Finding the biaxial strain in the (001) plane that gives ZrTi3Si4 (Pm) the wanted strain normal to the plane

This section asks which biaxial strain in the (001) plane gives ZrTi3Si4 (Pm) a strain normal to the plane of 0.77 %, within 0.08 %. Each run is a PET-MAD-S 1.6 calculation in UPET. The choice is restricted to the settings -1, -0.5, +0.5 and +1 %, since runs are possible at these values only.

We start at +0.5 %, which gives -0.38 %.

So far the value is too low. Since a crystal that is stretched in a plane usually gets thinner across it, the next run moves to the side that this points to, with -0.5 %, and gives 0.39 %.

A linear estimate through the two most recent results points to about -0.99 %. At -1 %, the nearest setting available, we get 0.79 %.

The result falls within the tolerance, which completes the search in three runs.